Search over strain along [1-100] under uniaxial stress for a prescribed phonon-limited hole mobility at 300 K along the stress of GaN (wurtzite)

The question addressed here is which strain along [1-100] under uniaxial stress gives GaN (wurtzite) a phonon-limited hole mobility at 300 K along the stress of 49.30 cm²/(V s), with a tolerance of 1.00 cm²/(V s). The answer is obtained from r2SCAN calculations in VASP. The mobility also draws on other calculations: HSE06 bands from VASP, and GGA electron–phonon couplings from Quantum ESPRESSO. Runs can be carried out at -2.4, -1.2, 0, +1.2 and +2.4 % only.

A first calculation is carried out at 0 %. It gives 67.77 cm²/(V s). As the value is too high and its dependence on the setting is not yet known, the next run is made at +1.2 %, with the result 48.98 cm²/(V s). This value agrees with the target of 49.30 cm²/(V s) within the tolerance, so no further run is required. Interpolation between the calculated points places the exact value of 49.30 cm²/(V s) at approximately +1.18 %.